Among 12 crystals of space group P-3m1, one is sought whose maximum zone-centre phonon frequency without LO shift equals 480.2 cm⁻¹ within 10.0 cm⁻¹. The candidates are calculated one after the other with PET-MAD-S 1.6 in UPET 0.3.1.

The table below lists the mean nearest-neighbour distance of each candidate, as obtained in earlier calculations.

```
candidate   mean nearest-neighbour distance (Å)
BaSrMg4As4                               2.8093
CaPb2Sb2                                 3.1961
W2MoSe9                                  2.4343
Li2CuBr3                                 2.7025
HfGe                                     2.6052
Lu2InN3                                  2.3380
TaMo2N3                                  2.1910
TaMoN2                                   2.2027
LiAl2Cu                                  2.4728
Hf2TiSi3                                 2.5946
InAuPd2                                  2.7571
SiGe                                     2.3950
```

The choice is guided by earlier results for crystals of space group P-3m1: where the mean nearest-neighbour distance is larger, the maximum zone-centre phonon frequency without LO shift mostly takes a smaller value.

1. The search begins with Li2CuBr3. Its maximum zone-centre phonon frequency without LO shift is calculated to be 349.6 cm⁻¹.
2. Since the value is too low, a candidate with a smaller mean nearest-neighbour distance is chosen, namely W2MoSe9 (2.4343 Å). The calculation gives 319.5 cm⁻¹.
3. The rule of thumb fails for W2MoSe9, whose result moved away from the target. The mean nearest-neighbour distance is thus not decisive on its own, and further candidates are calculated. Since the value is too low, a candidate with a smaller mean nearest-neighbour distance is chosen, namely TaMo2N3 (2.1910 Å). The calculation gives 528.9 cm⁻¹.
4. The last two results suggest, by a linear estimate, a mean nearest-neighbour distance of about 2.2476 Å. TaMoN2 is closest among those left, at 2.2027 Å. It yields 526.6 cm⁻¹.
5. The value is too high. Taking Lu2InN3 next, whose mean nearest-neighbour distance is 2.3380 Å and thus larger, gives 582.6 cm⁻¹.
6. The value for Lu2InN3 departs from the target, contrary to expectation from the mean nearest-neighbour distance. Other factors evidently play a part. The search proceeds. As the value exceeds the target, the next candidate should have a larger mean nearest-neighbour distance. This is SiGe, at 2.3950 Å, which gives 484.4 cm⁻¹.

This crystal is therefore the one sought, and the search ends.